### The lattice parameter b of In2AsP (Cm) as a function of the share of In replaced by Al

We determine, through calculations with PET-OMAD-S+D3(BJ) in UPET, the share of In replaced by Al at which the lattice parameter b of In2AsP (Cm) equals 6.948 Å within 0.020 Å. Only the settings 0, 25, 62.5, 75 and 100 % were available for the calculations, and any answer must be drawn from them.

We begin at 75 %, which yields 6.886 Å. This is too low, and a single run does not show which way to go, so a second run is made at 100 %. It gives 6.764 Å. A linear estimate from the last two runs points to about 62 %, so we run at 62.5 %, the closest available setting, and obtain 6.942 Å. This meets the target of 6.948 Å within the tolerance, and the search stops.